Calculations with PBEsol in Quantum ESPRESSO 7.5 determine at which biaxial strain in the (100) plane the mean nearest-neighbour distance of Si3Ge3N8 (Pm) reaches 1.7592 Å, to within 0.0006 Å. The accessible settings are limited to -0.75, 0, +0.75 and +1.5 %.

At 0 %, the first run yields 1.7632 Å. The current value is too high, and stretching a crystal usually moves its atoms apart. This points to −0.75 % as the next setting. It gives 1.7590 Å.

This matches the target within the tolerance. The search ends here, after two runs. Interpolating between the runs places exactly 1.7592 Å at about −0.714 %.